**Determination of the biaxial strain in the (001) plane that gives YSc5InN7 (Cm) a prescribed volume per atom**

The aim is to establish the biaxial strain in the (001) plane for which the volume per atom of YSc5InN7 (Cm) lies within 0.03 Å³ of 12.16 Å³. To this end, runs at several settings were made with PBEsol in Quantum ESPRESSO 7.5. The available settings are restricted to -2, -1, 0, +1 and +2 %, and no intermediate values can be computed.

The search begins at +1 %, where the value obtained is 11.97 Å³. The value obtained so far is too low. Since stretching a crystal usually gives it more volume, the next run is made at +2 %, which gives 12.14 Å³. This result agrees with the target of 12.16 Å³ within the tolerance, and the search ends after two runs.